Which of 12 crystals that contain zinc comes to a formation energy of -0.758 eV/atom, within 0.020 eV/atom? Calculations with PBEsol in VASP, made one candidate at a time, answer this.

Earlier calculations provide the following values of the mean nearest-neighbour distance for the candidates.

```
candidate,structure,mean nearest-neighbour distance (Å)
Mn3ZnAl5Cu3,P4mm,2.55
ZnAg2SiS4,I-4,2.26
Zn2SnPbSb2As2,P1,2.56
Mg2ZnCdTeSO2,Pm,2.15
Zn5PbTe5S,P3m1,2.59
Zn3HgTe2Se2,Cm,2.55
SrCa3Zn2N4,Amm2,2.06
ZnCu2SnSe2S2,C2,2.33
Zn3CdTe4,Cm,2.65
Zn3Al2N4,C2/c,1.87
Ca4ZnCdN4,Cmmm,2.12
CaZn2SbAs,P3m1,2.67
```

Among crystals that contain zinc, a larger mean nearest-neighbour distance has mostly gone with a higher formation energy in earlier results. This guided the choice of candidates.

A first calculation for Zn3HgTe2Se2 gave -0.396 eV/atom.

To bring the value down, I chose ZnAg2SiS4, whose mean nearest-neighbour distance is smaller at 2.26 Å. Its result was -0.512 eV/atom.

As the result was above the target, the next candidate needed a smaller mean nearest-neighbour distance. SrCa3Zn2N4, with 2.06 Å, gave -0.748 eV/atom.

With this result inside the tolerance, this crystal is the one sought, found after three runs.